Finding the pressure that gives NiICl (R3m) the lattice parameter c I want

The question is at which pressure the lattice parameter c of NiICl (R3m) reaches 17.04 Å, within 0.05 Å, and PBE+D3(BJ) calculations in VASP are used to find it. The choice is restricted to 0, 1, 2 and 4 GPa, since those are the only settings at which runs can be made.

The first run, at 0 GPa, gives 18.02 Å.

At this point the result is too high. We know that pressure usually shortens the lattice parameters, so the search moves to 1 GPa, and that run gives 17.62 Å.

From a straight line through the last two runs, the target should be met at around 2.5 GPa. The closest setting is 2 GPa, and it gives 17.36 Å.

A linear estimate from the last two results points to roughly 3.2 GPa. Running at 4 GPa, the nearest setting to that, gives 17.02 Å.

That meets the target within the tolerance, so we can stop here.